Matching a wanted Young's modulus within a set of crystals of two elements

Which of these 8 crystals of two elements has a Young's modulus of 155.7 GPa, within 4.0 GPa? To find out, we calculate the Young's modulus candidate by candidate, with MACE-MPA-0 in MACE 0.3.16. Earlier calculations provide the mean nearest-neighbour distance of every candidate, which we collect here.

```json
[
  {"candidate": "V7Cu (I4/mmm)", "mean nearest-neighbour distance (Å)": 2.547},
  {"candidate": "GaP (NiAs type)", "mean nearest-neighbour distance (Å)": 2.576},
  {"candidate": "CoPt (Pmma)", "mean nearest-neighbour distance (Å)": 2.605},
  {"candidate": "Si3Sn5 (P3m1)", "mean nearest-neighbour distance (Å)": 2.608},
  {"candidate": "LiGa3 (Cu3Au type)", "mean nearest-neighbour distance (Å)": 2.885},
  {"candidate": "SnN (rock salt)", "mean nearest-neighbour distance (Å)": 2.453},
  {"candidate": "PdMo3 (Cu3Au type)", "mean nearest-neighbour distance (Å)": 2.806},
  {"candidate": "AsS (rock salt)", "mean nearest-neighbour distance (Å)": 2.676}
]
```

In earlier results for crystals of two elements, crystals whose mean nearest-neighbour distance is larger mostly have a Young's modulus that is lower. This gives us a reasonable order in which to try the candidates.

The calculation for AsS comes first and gives 54.2 GPa. We are below the target, and a crystal with a smaller mean nearest-neighbour distance comes next: SnN, at 2.453 Å. Its result is 156.7 GPa. This is close enough to the target, so we have found the crystal in question.